This section looks for the share of As replaced by Sb at which the formation energy of In4As3P (P-43m) is −0.130 eV/atom, within 0.006 eV/atom. All runs use PBE in GPAW. Calculations can be carried out only at the following settings: 0, 33.3, 66.7 and 100 %.

At 33.3 %, the first run gives −0.196 eV/atom.
This is too low, and one run does not show which way to go, so a second run is made at 66.7 %. It gives −0.158 eV/atom.
From a linear estimate through the last two runs, the target lies near 91 %. The run at 100 %, the closest available, gives −0.131 eV/atom.
The search is complete, since this value is within the tolerance.